For GaAlP2 (P-4m2), the biaxial strain in the (001) plane was sought at which the band gap equalled 1.22 eV to within 0.01 eV. The runs used PBEsol in Quantum ESPRESSO. Only the settings -3, -2, -1 and 0 % were available for the runs.

At 0 %, the first run gave 1.37 eV. A value that was too high came from the first run, which had used the setting at the end of the range. The search therefore continued with −2 % on the only side left, and this run gave 1.22 eV. This value was accepted as within the tolerance, which ended the search.